## Finding the biaxial strain in the (111) plane at which LiF (rock salt) reaches a target band gap

Question: at which biaxial strain in the (111) plane does the band gap of LiF (rock salt) reach 13.618 eV, within 0.010 eV? Calculations with G0W0@PBE in VASP 6.6.1 answer it. The crystal structures come from an earlier relaxation with PBEsol. Runs are possible only at -0.5, 0, +0.5 and +1 %.

The first run, at 0 %, gives 13.549 eV.

That is too low. One run does not show which way to go, so a second run follows at +1 %. It gives 13.328 eV.

The linear estimate from the last two runs is about -0.31 %. We run at -0.5 %, the closest available setting, and get 13.619 eV.

The result is close enough to the target of 13.618 eV. The search stops here.